### Identifying a crystal among crystals that contain phosphorus with a required minimum direct gap

Which of 11 crystals that contain phosphorus has a minimum direct gap of 1.335 eV, within 0.040 eV? The minimum direct gap is calculated for one candidate at a time with optB86b-vdW in VASP. The crystal structures had been relaxed beforehand with PBEsol.

The mean atomic mass of each candidate is already known and is listed below.

```
candidate    structure  mean atomic mass (u)
Li9P2N            R-3m                 11.53
ZnSnP2           I-42d                 61.51
Al2BP3           I-4m2                 26.28
GaIn6P7            R3m                 69.68
Ga2In4As3P3         Cm                 76.37
BeSnP2           I-42d                 47.42
Al2GaInP4          R3m                 45.30
AlGa3In2P6          Cm                 54.30
Cs4PCl           P-6m2                 99.68
Sr3BPO3       P6_3/mmc                 44.08
AlGa2In3P6        P31m                 58.06
```

Earlier results for crystals that contain phosphorus show that those with a higher mean atomic mass mostly have a smaller minimum direct gap. This relation guides the choice of the next candidate.

The first candidate is GaIn6P7, with a minimum direct gap of 0.461 eV.

Being too low, the last result points to a lower mean atomic mass. Al2BP3, with 26.28 u, is calculated next and gives 1.016 eV.

The value lies below the target. Moving to a lower mean atomic mass, the next choice is Li9P2N (mean atomic mass: 11.53 u), with the result 1.489 eV.

The search ends without a match. Based on the results so far and the rule guiding the search, the wanted crystal should have a mean atomic mass between 11.53 u and 26.28 u, yet none of the untried candidates falls in that range. The closest result was that of Li9P2N, at 1.489 eV.